Among 8 crystals of space group P6_3mc, a crystal with a band gap of 1.070 eV, within 0.030 eV, is sought. The candidates are calculated individually with PBEsol+SOC in GPAW. The crystal structures had been relaxed beforehand with PBEsol. Each candidate is listed below together with its known mean atomic mass.

| candidate | mean atomic mass (u) |
|---|---|
| KSnSb | 93.2 |
| TaGaC2 | 68.7 |
| KSnP | 62.9 |
| TaC | 96.5 |
| KSnAs | 77.6 |
| VGaC2 | 36.2 |
| TiSi2C3 | 23.3 |
| ZrSi2C3 | 30.6 |

In earlier results for crystals of space group P6_3mc, the mean atomic mass and the band gap mostly move in opposite directions, so that a higher mean atomic mass tends to accompany a smaller band gap. This informs the choice of candidate.

TaGaC2 is calculated first. Its band gap is 0.402 eV. Since the value falls short of the target, the next candidate has a lower mean atomic mass. This is TiSi2C3 (23.3 u), which yields 1.091 eV. TiSi2C3 meets the target with 1.091 eV, after two runs.